At which strain along [001] under uniaxial stress does the volume per atom of HfCo2Si2 (I4/mmm) reach 13.02 Å³, within 0.01 Å³? Calculations with PET-OMAD-S in UPET 0.3.1 are used to answer this. Calculations are available at 0, +0.8, +1.6 and +2.4 % and at no other settings.

A first calculation is made at 0 % and returns 12.98 Å³. It is known that stretching a crystal usually gives it more volume. Given a value that is too low, the search turns to +1.6 %, where the result is 13.06 Å³.

According to a straight line through the two most recent results, the target lies at about +0.80 %. Since the nearest setting available is +0.8 %, the next run is made there and gives 13.02 Å³. This lies within the tolerance of the target, and the search ends after three runs.